This entry records a search for the pressure at which ZrPbN2 (P3m1) has a mean nearest-neighbour distance of 2.1129 Å, to within 0.0010 Å. All runs use PBE+D3(BJ) in VASP. It should be recorded that runs were possible at 0, 1.5, 3, 4.5 and 6 GPa and at no other settings.

At 0 GPa, the result was 2.1332 Å. Since the value so far is too high and pressure usually brings the atoms closer together, the search continued with 3 GPa. This run gave 2.1194 Å. A straight line through the last two runs reaches the target at about 4.4 GPa. The nearest available setting, 4.5 GPa, gave 2.1132 Å. The result agrees with the target of 2.1129 Å within the tolerance, so no further runs are needed. The search took three runs.

For reference, all runs are collected in the following table in chronological order.

```
pressure (GPa)  mean nearest-neighbour distance (Å)
0                                            2.1332
3                                            2.1194
4.5                                          2.1132
```